# Crystals of three elements screened by effective electron mass

Our candidates are 8 crystals of three elements. The goal is an effective electron mass of 0.5 mₑ, within 0.1 mₑ. Each calculation uses vdW-DF-C09 in SIESTA and covers one crystal. The geometry of each crystal was relaxed earlier, using rev-vdW-DF2. Earlier calculations give the band gap of each candidate. Here they are.

```
candidate,structure,band gap (eV)
WMoO6,Pmc2_1,1.246
Ge2TeSe,Pmc2_1,0.396
MoTeSe,Cm,0.584
InBN2,Amm2,1.019
Ga2PCl,P-6m2,0.824
Al3B5N8,Imm2,2.396
SnBi4Te7,P-3m1,0.355
Sn2SeS,Pmn2_1,0.645
```

Earlier results for crystals of three elements show that those with a larger band gap mostly have a larger effective electron mass. We use this to guide the choice.

First up is Sn2SeS, with an effective electron mass of 0.2 mₑ. This is too low, so we go to a crystal with a larger band gap. That is WMoO6, with 1.246 eV. Its result is 0.8 mₑ. The linear estimate from the last two results is a band gap of about 0.946 eV. InBN2, at 1.019 eV, is the nearest one left. Its result is 0.5 mₑ. That is close enough to 0.5 mₑ. This crystal is the one we wanted.